The target is a volume per atom of 19.3 Å³, with a tolerance of 0.8 Å³. We compute candidates from 12 crystals of four elements one after the other, using PET-MAD-S 1.6+D3(BJ) in UPET. We start from the mean atomic mass, which is known for all candidates:

| candidate | structure | mean atomic mass (u) |
|---|---|---|
| Al3GaIn4Sb8 | I-4m2 | 99.00 |
| LuAgNF | R3m | 78.96 |
| Sb2TeSI2 | Pmn2_1 | 109.50 |
| YScInN3 | Imm2 | 48.45 |
| K2CdCl2F2 | P4/mmm | 42.79 |
| YGaInN3 | Cc | 52.58 |
| Ba2SnPbH8 | P4mm | 50.72 |
| YAl2InN4 | Pmm2 | 39.21 |
| GaTlTeSe | R3m | 120.17 |
| ZrTiSi2O8 | P3 | 26.94 |
| Ca2CdSnF8 | P4mm | 38.60 |
| AlBSbAs | R3m | 58.62 |

Among crystals of four elements, a higher mean atomic mass mostly goes with a larger volume per atom, according to earlier results. We use this to pick the next candidate.

1. We start with K2CdCl2F2. The calculation gives 25.1 Å³.
2. To lower the result, we pick ZrTiSi2O8, whose mean atomic mass is lower at 26.94 u. The calculation gives 19.2 Å³.

This crystal matches the target of 19.3 Å³, and the search stops after two runs.